**Finding among crystals of three elements a crystal with a target mean nearest-neighbour distance**

The target was a mean nearest-neighbour distance of 2.5770 Å, with a tolerance of 0.0300 Å, and the candidates were 11 crystals of three elements. Each run used r2SCAN+rVV10 in the unnamed plane-wave code and covered a single candidate.

The mean atomic mass of each candidate was already known and was listed in the table below.

```
candidate	structure	mean atomic mass (u)
YAl2N3	P-3m1	30.8
ScBN2	P-3m1	20.9
Ti3NbMn4	Pmmm	57.0
TiSnS4	P-3m1	49.1
Ge2SeS	P2_1/m	64.1
MoPbO4	I4_1/a	61.2
ScIn3O6	R3	48.5
Ba2CuO3	Immm	64.4
Al3NiPt	P3m1	66.9
BiSbSe3	R3m	113.5
ZnPbSe2	P3m1	107.6
```

For crystals of three elements, earlier results indicated that a higher mean atomic mass mostly went with a larger mean nearest-neighbour distance. We used this to choose among the candidates.

1. For the first candidate, Ge2SeS, the calculation gave 2.4604 Å.
2. The value lay below the target, so the search moved to a higher mean atomic mass. For Ba2CuO3, with 64.4 u, the calculation gave 2.1882 Å.
3. Against expectation, Ba2CuO3 took the result further from the target. This showed that more than mean atomic mass was involved, and the search continued. Since the value was below the target, the search moved to a higher mean atomic mass with ZnPbSe2, at 107.6 u, which gave 2.5630 Å.

With 2.5630 Å, ZnPbSe2 met the target of 2.5770 Å, after three runs.